### Finding a crystal with a set maximum zone-centre phonon frequency without LO shift among crystals of space group P3m1

Using MACE-MPA-0 in MACE 0.3.16, we calculate the maximum zone-centre phonon frequency without LO shift of 9 crystals of space group P3m1 one by one until a value of 283.14 cm⁻¹, within 20.00 cm⁻¹, turns up.

Earlier calculations give the following values of mean nearest-neighbour distance for the candidates:

| candidate | mean nearest-neighbour distance (Å) |
|---|---|
| Ga2BiAs | 2.574 |
| HfTa2NbCo6Ge2 | 2.498 |
| MgCdSe2 | 2.631 |
| Hf2TiC2N | 2.236 |
| YAl2GaN4 | 1.966 |
| Zn5HgTeS5 | 2.408 |
| Ga3As2P | 2.432 |
| MgSnN2 | 2.065 |
| HfTa3Al2C2 | 2.362 |

Earlier results for crystals of space group P3m1 show that those with a larger mean nearest-neighbour distance mostly have a lower maximum zone-centre phonon frequency without LO shift. We use this to guide the choice.

The first candidate is YAl2GaN4, with a maximum zone-centre phonon frequency without LO shift of 731.53 cm⁻¹.

That result is too high, so a crystal with a larger mean nearest-neighbour distance comes next: HfTa2NbCo6Ge2, whose mean nearest-neighbour distance is 2.498 Å. It gives 318.73 cm⁻¹.

Drawing a straight line through the two latest results gives a mean nearest-neighbour distance of about 2.544 Å. We take Ga2BiAs, at 2.574 Å the closest of those left, and get 215.42 cm⁻¹.

The search ends here without a match. Going by the results so far and the rule that guided the search, the crystal we want should have a mean nearest-neighbour distance between 2.498 Å and 2.574 Å, but none of the untried candidates falls in that range. The closest result came from HfTa2NbCo6Ge2, at 318.73 cm⁻¹.